This section identifies which of 11 crystals with the cubic perovskite structure reaches an elastic constant C12 of 78 GPa to within 2 GPa. Each candidate is calculated in turn with PBE in SIESTA. The following table lists the mean nearest-neighbour distance of the candidates, taken from earlier calculations.

```
candidate,mean nearest-neighbour distance (Å)
KCoF3,2.21
YAlO3,2.02
BaTaO3,2.23
SrNbO3,2.20
KNbO3,2.18
CaRuO3,2.12
SrHfO3,2.24
KPdF3,2.32
SrFeO3,2.09
LaAlO3,2.07
SnPbO3,2.25
```

The choice of candidates follows a trend from earlier results for crystals with the cubic perovskite structure: a larger mean nearest-neighbour distance mostly comes with a lower elastic constant C12. SrNbO3 is calculated first and gives an elastic constant C12 of 88 GPa. Since the result exceeds the target, the next candidate has a larger mean nearest-neighbour distance. This is SrHfO3 (2.24 Å), which gives 77 GPa. SrHfO3 meets the target with 77 GPa, after two runs.